At what biaxial strain in the (001) plane does the volume per atom of BAs (zinc blende) reach 13.43 Å³, to within 0.05 Å³? We answer this with PET-OMat-S calculations in UPET. Since calculations could be done at -2.4, -1.2, 0, +1.2 and +2.4 % only, the question must be answered among these values.

A first calculation at 0 % yields 13.98 Å³. The value so far is too high. Since stretching a crystal usually gives it more volume, the next setting to try is −1.2 %, which gives 13.72 Å³.

The linear estimate from the last two runs is about −2.5 %. The nearest setting we can use is −2.4 %, giving 13.46 Å³. That is close enough to 13.43 Å³, and the search stops after three runs.